The aim is to find the share of Al replaced by Zn at which the volume per atom of Mg5Al3 (Amm2) reaches 20.113 Å³, within 0.050 Å³. This is determined by calculations with PBE in the unnamed plane-wave code. No settings other than 0, 33.3, 66.7 and 100 % are accessible to calculation.

Starting at 100 %, the calculation gives 19.127 Å³.

The value from the first run was too low, and that run already used an extreme setting. So the search can only go one way. 33.3 % comes next and gives 19.898 Å³.

A straight line through the last two runs reaches the target at about 15 %. The nearest available setting, 0 %, gives 20.134 Å³.

As this is within the tolerance of the target value, no further runs were made. The search required three runs.